For CoPtO2 (R-3m), find the biaxial strain in the (10-10) plane that gives a volume per atom of 10.443 Å³, to within 0.040 Å³. You compute each setting with HSE06 in the unnamed plane-wave code. For this task, you pick your runs from -1.5, 0, +1.5 and +3 % and from nothing else.

The search begins at 0 %, which gives 10.146 Å³. The current value is too low. From physics we know that stretching a crystal usually gives it more volume, so +1.5 % is the sensible next choice. It yields 10.335 Å³.

Drawing a straight line through the last two results puts the target near +2.4 %. The run at +3 %, the nearest setting, gives 10.539 Å³. The target of 10.443 Å³ lies between the results for +1.5 % and +3 %, which are neighbours among the available settings. Neither result falls within the tolerance, so the search ends without a match. The closest is +3 % with 10.539 Å³, and linear interpolation puts the target at about +2.3 %.